The task is to find the biaxial strain in the (001) plane at which SiGe (zinc blende) has a mean nearest-neighbour distance of 2.3896 Å, to within 0.0020 Å. The calculations use PBEsol in VASP. Only -1.6, -0.8, 0, +0.8 and +1.6 % can be chosen as settings for a run.

At 0 %, the starting point, the result is 2.3983 Å.

The value so far is too high. Since stretching a crystal usually moves its atoms apart, the next run uses -0.8 %, which gives 2.3904 Å. Since this lies within the tolerance, we stop here.